Which of 13 films with (001) faces that contain molybdenum comes to a surface energy of 2.963 J/m², within 0.100 J/m²? Calculations with PBE in Quantum ESPRESSO 7.5, made one candidate at a time, answer this. The table below lists the mean nearest-neighbour distance of each candidate, taken from earlier calculations.

| candidate | crystal structure | film | mean nearest-neighbour distance (Å) |
|---|---|---|---|
| Mo2C(001) | Pbcn | 7.8 Å | 2.07 |
| Mo3Si4Ge2(001) | C2/m | 6.2 Å | 2.58 |
| MoO2(001) | P4_2/mnm | 4.8 Å | 1.88 |
| CaMoO4(001) | I4_1/a | 11.6 Å | 1.89 |
| MoSi2(001) | I4/mmm | 15.7 Å | 2.57 |
| MoSi(001) | P2_13 | 7.3 Å | 2.51 |
| NiMo(001) | P4/nmm | 10.9 Å | 2.51 |
| WMo2(001) | Fmmm | 13.4 Å | 2.69 |
| W2Mo(001) | Fmmm | 13.5 Å | 2.70 |
| W2MoSi6(001) | Immm | 4.8 Å | 2.56 |
| MoP4(001) | C2/c | 11.0 Å | 2.24 |
| SrMoO4(001) | I4_1/a | 12.2 Å | 1.92 |
| HfMoSi(001) | Pnma | 4.1 Å | 2.59 |

Earlier results for films with (001) faces that contain molybdenum show that those with a larger mean nearest-neighbour distance mostly have a higher surface energy, and I used this to guide the choice.

A first calculation for MoP4(001) gave 0.955 J/m².

The value was too low. W2Mo(001) has a larger mean nearest-neighbour distance (2.70 Å) and gave 3.228 J/m².

From the last two results, a linear estimate pointed to a mean nearest-neighbour distance of about 2.65 Å. Among the remaining candidates, WMo2(001) was closest, with 2.69 Å, and its result was 2.853 J/m².

The results and the search rule place the wanted crystal at a mean nearest-neighbour distance between 2.69 Å and 2.70 Å. Because no untried candidate lies in that range, the search ends here after three runs. Of the crystals computed, WMo2(001) came nearest, at 2.853 J/m².